The question is at which share of Te replaced by Se the lattice parameter c of NbTe2 (C2/m) reaches 8.99 Å, within 0.03 Å. I answer it with PBE+D3(BJ) calculations in GPAW 26.7.0. The available runs cover 0, 16.7, 50, 83.3 and 100 %, with nothing in between.

I start at 83.3 % and get 8.72 Å. The value lies below the target. To find the direction, I add a run at 50 %, which gives 8.99 Å. This meets the target 8.99 Å within the tolerance, so no further runs are needed.